**Matching a target density of states near the Fermi level within crystals that contain vanadium**

Which of 11 crystals that contain vanadium reaches a density of states near the Fermi level of 0.684 states/eV per atom within 0.050 states/eV per atom? We answer this by calculating each candidate in turn with PBEsol in GPAW 26.7.0. Each candidate already has a calculated volume per atom, shown in the table.

```
candidate   structure  volume per atom (Å³)
TaNbV4          F-43m                 14.73
V3Cu       Cu3Au type                 12.73
NbV2MoS6           R3                 16.06
La2VNiO6       P4/mmm                 11.27
Rb2KVF6         Fm-3m                 17.31
VMnSbAs          P3m1                 17.03
TaVN2           P-3m1                  9.63
VN          NiAs type                  8.49
VWN            P4/nmm                 10.91
CaVSi          P4/nmm                 19.79
VC          rock salt                  8.80
```

Earlier work on crystals that contain vanadium shows the density of states near the Fermi level mostly rising together with the volume per atom, so candidates with a larger volume per atom are expected to have a higher density of states near the Fermi level.

Our first calculation, on Rb2KVF6, returns 0.755 states/eV per atom. The result exceeds the target. We therefore pick VMnSbAs, whose volume per atom is smaller at 17.03 Å³, and obtain 0.755 states/eV per atom. Since the value lies above the target, we choose a smaller volume per atom and calculate NbV2MoS6 (16.06 Å³), which gives 0.671 states/eV per atom. This crystal meets 0.684 states/eV per atom, and the search concludes.